The question here is at which biaxial strain in the (010) plane the mean nearest-neighbour distance of CoNiCu (C2) reaches 2.42 Å, within 0.01 Å. I answered it with PBEsol calculations in VASP. I should say that runs are possible at -4.5, -3, -1.5 and 0 % and at nothing in between.

I started at 0 %, which gave 2.44 Å. Up to now the value is too high. It is known that stretching a crystal usually moves its atoms apart. Following that, the search moves on to -3 %, where the result is 2.40 Å.

The linear estimate from the two latest runs is about -1.5 %. At -1.5 %, the nearest setting available, the result was 2.42 Å. That meets the target within the tolerance, so there was no need to go further. In all, the search used three runs.